At which strain along [0001] under uniaxial stress does the maximum zone-centre phonon frequency without LO shift of MgZnCdO3 (P3m1) reach 578 cm⁻¹, within 1 cm⁻¹? To answer this, calculations with PBE+D3 in SIESTA are run at several settings. For this question we are restricted to runs at 0, +1.5, +3 and +4.5 %.

Starting at 0 %, we obtain 588 cm⁻¹. An extreme setting was used for the first run, and the value it produced is too high. This leaves settings on one side only, and the natural next step is +3 %. That run gives 578 cm⁻¹. Since this is within the tolerance, no further runs are needed, and the search ends after two runs.